Runs with PET-OMat-S in UPET are used to find the pressure at which HfSi3Ge2C2 (P3m1) reaches a lattice parameter c of 13.8184 Å. A deviation of up to 0.0100 Å is accepted. We can run at 0, 3, 6 and 12 GPa. No other settings are possible.

We start at 0 GPa. The result is 13.9489 Å. So far the result is too high. Since pressure usually shortens the lattice parameters, the next run uses 6 GPa. The result is 13.8126 Å. The result lies within the tolerance. No further runs are needed. Exactly 13.8184 Å would fall at about 5.74 GPa, interpolated between the runs.